# The maximum atomic spin moment of crystals that contain palladium and how to select by it

Which of 13 crystals that contain palladium has a maximum atomic spin moment of 2.00 μB, to within 0.10 μB? We calculate the maximum atomic spin moment for one candidate at a time, using PBE in CP2K 2026.2.

We start from what earlier calculations have already established, namely the density of states near the Fermi level of each candidate, given in the table that follows.

```json
[
  {"candidate": "MnCuPd2", "structure": "Pmmm", "DOS within 0.2 eV of the Fermi level (states/eV per atom)": 0.4},
  {"candidate": "CoPd", "structure": "C2/m", "DOS within 0.2 eV of the Fermi level (states/eV per atom)": 1.1},
  {"candidate": "Fe2CoPd", "structure": "P4/mmm", "DOS within 0.2 eV of the Fermi level (states/eV per atom)": 0.6},
  {"candidate": "Mn2PdIr", "structure": "P4/mmm", "DOS within 0.2 eV of the Fermi level (states/eV per atom)": 0.7},
  {"candidate": "NiPd", "structure": "CsCl type", "DOS within 0.2 eV of the Fermi level (states/eV per atom)": 1.3},
  {"candidate": "Mn4PdPt", "structure": "R-3m", "DOS within 0.2 eV of the Fermi level (states/eV per atom)": 0.7},
  {"candidate": "PdRuSi", "structure": "P-62m", "DOS within 0.2 eV of the Fermi level (states/eV per atom)": 0.9},
  {"candidate": "MnPd2Ru", "structure": "Pmmm", "DOS within 0.2 eV of the Fermi level (states/eV per atom)": 1.1},
  {"candidate": "FePd", "structure": "P4/mmm", "DOS within 0.2 eV of the Fermi level (states/eV per atom)": 0.7},
  {"candidate": "NiPd", "structure": "C2/m", "DOS within 0.2 eV of the Fermi level (states/eV per atom)": 1.5},
  {"candidate": "Ni3Pd", "structure": "P6_3/mmc", "DOS within 0.2 eV of the Fermi level (states/eV per atom)": 2.1},
  {"candidate": "InFePd6", "structure": "P4/mmm", "DOS within 0.2 eV of the Fermi level (states/eV per atom)": 0.7},
  {"candidate": "MnFeNiPd", "structure": "Ama2", "DOS within 0.2 eV of the Fermi level (states/eV per atom)": 1.0}
]
```

For crystals that contain palladium, earlier results indicate that density of states near the Fermi level and maximum atomic spin moment mostly run against each other. A higher density of states near the Fermi level tends to mean a smaller value of maximum atomic spin moment, and we let this steer the search.

For NiPd (CsCl type), our first candidate, the result is 0.83 μB. We are below the target and therefore move to a lower density of states near the Fermi level. For MnFeNiPd, at 1.0 states/eV per atom, we find 3.86 μB. We are above the target and therefore move to a higher density of states near the Fermi level. For CoPd, at 1.1 states/eV per atom, we find 2.06 μB. This is the crystal we were looking for, and it took three runs to find it.